At which biaxial strain in the (010) plane does the band gap of Na2H3CO4F (P2_1/m) come to 5.938 eV, within 0.010 eV? This is determined here by calculations with r2SCAN, carried out in VASP 6.6.1. Runs can be performed at -2, -1, 0, +1 and +2 %, and at no settings in between.

A first calculation at +2 % returns 5.818 eV.

The opening run sat at one end of the available settings, and the value it produced was too low. The remaining candidates all lie on one side, so 0 % comes next. Its result is 5.935 eV. The value is close enough to the target, and the search ends after two runs.